The task: find the biaxial strain in the (001) plane at which GaAl3N4 (Cm) has an in-plane stress of -1.93 GPa, to within 0.40 GPa. We compute with PBEsol in VASP. Runs are possible at -1, -0.5, +0.5 and +1 %, and at no other setting.

The search begins at +0.5 %, which gives 1.88 GPa. We know that more stretching needs more tensile stress. With the current value too high, this points to -1 %, which yields -3.95 GPa. The last two runs, joined by a straight line, reach the target near -0.48 %. The run at -0.5 %, the nearest setting, returns -1.94 GPa. We accept this result, since it falls within the tolerance around the target -1.93 GPa. The search ends after three runs.